### Computational screening of crystals of space group P3m1 by minimum optical phonon frequency

One at a time, 13 crystals of space group P3m1 are calculated with r2SCAN in VASP until one gives a minimum optical phonon frequency of 102.72 cm⁻¹ within 3.00 cm⁻¹.

Previously calculated values of the bulk modulus for all candidates are collected in the table that follows.

```
candidate	bulk modulus (GPa)
MgHg2Te2S	43.14
Al4SbAs2P	72.17
Si3C	119.87
Si5Pb	75.39
Cd4TeSe3	48.37
Al4Bi2SbP	54.25
AlInSbAs	56.54
Al3P2N	107.90
HgPb2TeS2	27.31
AlInAs2	65.91
Ga3SbAs2	63.71
MgCd2Te2Se	42.75
Ga3SbAsP	67.07
```

The choice of candidates relies on a trend from earlier results for crystals of space group P3m1: a higher bulk modulus mostly goes with a higher minimum optical phonon frequency.

We begin with Si5Pb, obtaining 56.41 cm⁻¹. Next is Si3C, whose bulk modulus of 119.87 GPa is higher. Its result is 103.94 cm⁻¹. With this, the crystal sought is found after two runs.